At which biaxial strain in the (0001) plane does Mg2ScSe3F (P-6m2) reach a mean nearest-neighbour distance of 2.5342 Å, within 0.0050 Å? We settle this with rSCAN calculations done in VASP 6.6.1. The setup allows runs at -3, -1.5, 0, +1.5 and +3 % only, and nothing in between.

A first run at 0 % yields 2.5586 Å. Our current value was too high. Physics helps here: stretching a crystal usually moves its atoms apart. That fixes the side of the next setting, −1.5 %, and the run there gave 2.5362 Å. That meets the target of 2.5342 Å within the tolerance, which ends the search after two runs.